**Selecting one of the crystals of space group F-43m that contain oxygen by its density**

Which of 8 crystals of space group F-43m that contain oxygen reaches a density of 7.54 g/cm³, within 0.08 g/cm³? To answer this, I computed the density of one candidate at a time with r2SCAN in VASP.

For all candidates the mean atomic mass is available beforehand. I list it in the following table.

| candidate | mean atomic mass (u) |
|---|---|
| BaSiSO6 | 33 |
| GeSnO4 | 43 |
| NaCaHfNbO6 | 43 |
| V4GaO8 | 31 |
| BaSrHfVO6 | 55 |
| BaSrHfGeO6 | 57 |
| BaSrZrNbO6 | 51 |
| NaScHfTiO6 | 39 |

Earlier results for crystals of space group F-43m that contain oxygen show that those with a higher mean atomic mass mostly have a higher density. I used this trend to guide the choice of candidates.

I started the search with NaCaHfNbO6, whose density came out as 5.54 g/cm³. That is too low. Moving to a higher mean atomic mass, I calculated BaSrHfGeO6, whose mean atomic mass is 57 u, and found 7.49 g/cm³. This crystal is therefore the one I was looking for.